The band gap of Mg2ZnO3 (Pmmm) as a function of pressure

Target: a band gap of 2.625 eV for Mg2ZnO3 (Pmmm), within 0.009 eV. Setting: pressure. Method: PBE+D3(BJ) in GPAW 26.7.0. The crystal structures were relaxed with PBEsol beforehand. Calculations are available only at 0, 1.5, 3, 4.5 and 6 GPa.

At 0 GPa, the result is 2.446 eV. The search began at an end of the available settings. That result falls short of the target. The next candidate is 3 GPa, on the only side left. It yields 2.541 eV. A straight line through the last two runs reaches the target at about 5.7 GPa. The nearest available setting is 6 GPa. It gives 2.631 eV. This is within the tolerance of the target, so the search stops.

The following table gives every run in sequence.

<table>
<tr><th>pressure (GPa)</th><th>band gap (eV)</th></tr>
<tr><td>0</td><td>2.446</td></tr>
<tr><td>3</td><td>2.541</td></tr>
<tr><td>6</td><td>2.631</td></tr>
</table>